I ran PBEsol in VASP 6.6.1 to find the pressure at which Co4PdPt3 (Pmmm) reaches a change in volume per atom of -1.7 %. The tolerance was 0.2 %. The settings available to me are 4, 8, 12 and 16 GPa, and nothing in between.

Starting at 16 GPa, I got -5.6 %. Since the first run already used a setting at the end of the range, there was nowhere to go but back. Its value had been too low. I moved to 8 GPa. That run gives -3.0 %. Drawing a straight line through the last two points puts the target near 4.0 GPa. The nearest setting I can use is 4 GPa. It gives -1.6 %. That is close enough to the target of -1.7 %, and I stopped there.

Here are all the runs, in the order I made them.

```
pressure (GPa)  change in volume (%)
16                              -5.6
8                               -3.0
4                               -1.6
```